## Searching crystals that contain lanthanum for a given band gap

Among 9 crystals that contain lanthanum, we are looking for one with a band gap of 3.70 eV, within 0.10 eV. We compute the band gap for one crystal after another, using PBEsol in VASP 6.6.1.

From earlier calculations, we already know the formation energy of each candidate:

| candidate | structure | formation energy (eV/atom) |
|---|---|---|
| La2MgTiO6 | P4/mmm | -3.2891 |
| LaSbO4 | Pbcn | -2.4732 |
| LaSc2AlO6 | Pmn2_1 | -3.3143 |
| NaLaTa2O6 | Fm-3m | -2.8473 |
| La2ScFeO6 | R-3 | -3.0314 |
| La2MgSiO6 | P4/mmm | -3.1814 |
| La3LuO6 | Pm | -3.5086 |
| NaLaSi4 | Pmmm | -0.2591 |
| LaAuSb2 | P4/nmm | -0.8081 |

We can use a trend from earlier results: among crystals that contain lanthanum, when the formation energy goes up, the band gap mostly goes down. So when the band gap should be smaller, we pick a candidate whose formation energy is higher.

1. The first candidate is La2MgSiO6, which gives 3.11 eV.
2. With the value below the target, La3LuO6 is tried next for its lower formation energy of -3.5086 eV/atom. The result is 3.73 eV.

This is the crystal we were looking for, so the search ends here.